Here the task is to find which biaxial strain in the plane normal to [001] gives PbSe (rock salt) a band gap of 0.43 eV, within 0.01 eV, and r2SCAN calculations in the unnamed code do the work. What we have to work with is a fixed set of settings, namely -3, -2.5, -2, -1.5, -1, -0.5 and 0 %.

Our opening run at 0 % yields 0.67 eV.
The first run lay at the limit of the available settings, and its value is too high. Of the settings left, -1.5 % is taken next. The result is 0.56 eV.
The linear estimate from the last two runs is about -3.27 %. We take -3 %, as close as we can get, which gives 0.43 eV.
That is close enough, and with three runs made the search is finished.

Putting it all in one place, the table shows the runs from above in the same order as they were carried out.

```
strain (%)  band gap (eV)
0                    0.67
-1.5                 0.56
-3                   0.43
```